Finding the share of Hg replaced by Mg that gives CdHg3SeS3 (Amm2) the wanted lattice parameter a

Using PET-OMat-S+D3(BJ) in UPET 0.3.1, we look for the share of Hg replaced by Mg at which the lattice parameter a of CdHg3SeS3 (Amm2) equals 4.2207 Å to within 0.0080 Å. Keep in mind that calculations are available only at 0, 33.3, 66.7 and 100 %, so the answer has to be one of these settings.

Starting at 66.7 %, we find 4.1390 Å. The value is below the target. With only one point we cannot yet tell the direction, so we try 0 %, which gives 4.2223 Å. The result lies within the tolerance, and we are done.